Among 10 crystals that contain antimony, we want the one that reaches a volume per atom of 29.31 Å³, within 0.50 Å³. We compute the volume per atom with vdW-DF-cx in SIESTA, one crystal after another. We start with what we have, the mean atomic mass of every candidate:

| candidate | structure | mean atomic mass (u) |
|---|---|---|
| Ga5Sb3As2 | R3m | 86.37 |
| ScGeSbSe4 | R3m | 79.32 |
| MnNiSb | half-Heusler | 78.46 |
| GaSb | zinc blende | 95.74 |
| AlIn2TlSb4 | P-4m2 | 118.51 |
| Ga2InBi2Sb | P3m1 | 132.33 |
| CaCuSb | P6_3/mmc | 75.13 |
| LiMgSb | half-Heusler | 51.00 |
| TiPbSb2 | R3m | 124.65 |
| Al5Sb3As2 | R3m | 65.00 |

We lean on a trend from earlier results. In crystals that contain antimony, the ones with a higher mean atomic mass mostly show a larger volume per atom, and that tells us where to look.

First up is MnNiSb. It comes out at 16.78 Å³.

The result is below the target, so we go for a higher mean atomic mass. With TiPbSb2, at 124.65 u, we get 35.78 Å³.

The linear estimate from our last two results points to a mean atomic mass of about 108.92 u. We take AlIn2TlSb4, nearest at 118.51 u, and get 34.60 Å³.

A straight line through the last two results puts the target at a mean atomic mass of about 90.98 u. Of the crystals left, Ga5Sb3As2 comes nearest, at 86.37 u, and gives 27.18 Å³.

We take a linear estimate through the last two results: a mean atomic mass of about 95.60 u. The best match left is GaSb, at 95.74 u, which gives 29.51 Å³.

That matches what we want, so this crystal is our answer.